The aim is to find a crystal among 12 crystals that contain magnesium whose Young's modulus is 125.5 GPa, accurate to 6.0 GPa. Candidates are run one at a time with PBEsol in VASP 6.6.1. The table below lists the mean nearest-neighbour distance for each candidate, taken from earlier calculations.

```json
[
  {"candidate": "MgGeN2 (P3m1)", "mean nearest-neighbour distance (Å)": 1.875},
  {"candidate": "Mg3SbAs (C2/m)", "mean nearest-neighbour distance (Å)": 2.717},
  {"candidate": "MgZnTe2 (P-4m2)", "mean nearest-neighbour distance (Å)": 2.680},
  {"candidate": "MgAgBO3 (P6_3/mmc)", "mean nearest-neighbour distance (Å)": 1.698},
  {"candidate": "Mg2SnS3 (P-3m1)", "mean nearest-neighbour distance (Å)": 2.657},
  {"candidate": "MgZn2HgS4 (P3m1)", "mean nearest-neighbour distance (Å)": 2.376},
  {"candidate": "NaLaMg4P4 (P2/m)", "mean nearest-neighbour distance (Å)": 2.640},
  {"candidate": "Mg2InAgSe4 (I-42m)", "mean nearest-neighbour distance (Å)": 2.580},
  {"candidate": "MgCdTe2 (P-4m2)", "mean nearest-neighbour distance (Å)": 2.793},
  {"candidate": "Mg2SiO4 (spinel)", "mean nearest-neighbour distance (Å)": 1.785},
  {"candidate": "MgHgTe2 (P3m1)", "mean nearest-neighbour distance (Å)": 2.800},
  {"candidate": "Mg3SiGe2N6 (P31m)", "mean nearest-neighbour distance (Å)": 1.821}
]
```

In earlier work on crystals that contain magnesium, the Young's modulus has generally been lower where the mean nearest-neighbour distance is larger, so we pick candidates with that in mind.

The search begins with Mg2InAgSe4, giving 39.0 GPa. Since the value is too low, a crystal with a smaller mean nearest-neighbour distance comes next. That is MgGeN2, at 1.875 Å, and it yields 183.9 GPa. Too high, then, so we look for a larger mean nearest-neighbour distance and pick MgZn2HgS4 (2.376 Å). The result is 59.2 GPa. We have stopped the search here. The closest value we found was 183.9 GPa, for MgGeN2, whereas the results to date and the guiding rule put the mean nearest-neighbour distance of the wanted crystal between 1.875 Å and 2.376 Å. None of the candidates not yet tried lies within that window.